The question here is which share of Y replaced by Ti brings the longitudinal speed of sound of YN (rock salt) to 8.50 km/s, with a tolerance of 0.10 km/s. The runs were done with PBEsol in VASP. We can run the calculations at 0, 25, 50, 75 and 100 %, and at no other settings.

At 100 %, the first result is 9.98 km/s. Starting from an extreme setting gave a value that is too high. That leaves settings on one side only, and the next run, with 75 %, gives 9.16 km/s. A linear estimate from the last two runs puts the target near 55 %. We run at 50 %, the closest setting available, and get 8.53 km/s. This is within the tolerance, so the search ends here.